**Screening crystals of three elements for a chosen elastic constant C12**

To find the crystal among 12 crystals of three elements whose elastic constant C12 is 43.2 GPa, within 2.0 GPa, the candidates were calculated one by one with UPET 0.3.1 at the PET-MAD-S 1.6 level. The mean nearest-neighbour distance of each candidate is already known from earlier calculations and is listed in the table below.

```
candidate	mean nearest-neighbour distance (Å)
GeSn5C4 (R3m)	2.2247
NbSi4C5 (R3m)	1.9110
Ga5SbAs6 (P31m)	2.4895
Y2AlAs3 (P-6m2)	2.8261
Al2GaF9 (P-3m1)	1.8073
AlIn2N3 (I-4m2)	2.0363
ZrHfH4 (R-3m)	2.0470
ZnHgS2 (P4/mmm)	2.6504
MgZr2Ti (P4/mmm)	3.0462
YGe2Pb2 (P-3m1)	2.8514
KInSn (half-Heusler)	3.1992
Zr2TiSi2 (P4/mbm)	2.5954
```

Among crystals of three elements, previous results suggest that when the mean nearest-neighbour distance is larger, the elastic constant C12 is mostly lower, so this relation was used to select candidates.

1. The first calculation was done for AlIn2N3, and the result is 58.1 GPa.
2. The value is above the target, so the search moves to a candidate with a larger mean nearest-neighbour distance. This is GeSn5C4, whose mean nearest-neighbour distance is 2.2247 Å, and it gives 63.9 GPa.
3. Against the rule of thumb, GeSn5C4 moved the result further from the target, which shows that the mean nearest-neighbour distance alone does not decide the outcome, and the search goes on. Since the result is too high, I chose a crystal with a larger mean nearest-neighbour distance next, namely Zr2TiSi2 (2.5954 Å), and it gives 60.8 GPa.
4. Because the last result is too high, YGe2Pb2 was taken next, as its mean nearest-neighbour distance of 2.8514 Å is larger, and the calculation gives 27.0 GPa.
5. The last two results give a straight line that reaches the target at a mean nearest-neighbour distance of roughly 2.7287 Å, and ZnHgS2, whose mean nearest-neighbour distance of 2.6504 Å is nearest among those left, gives 54.3 GPa.
6. A straight line through the last two results puts the target at a mean nearest-neighbour distance of about 2.7321 Å. Of the remaining candidates, Y2AlAs3 comes closest with 2.8261 Å, and it gives 42.0 GPa.

This is close enough to the target of 43.2 GPa, so this crystal is the one that was sought, found after six runs.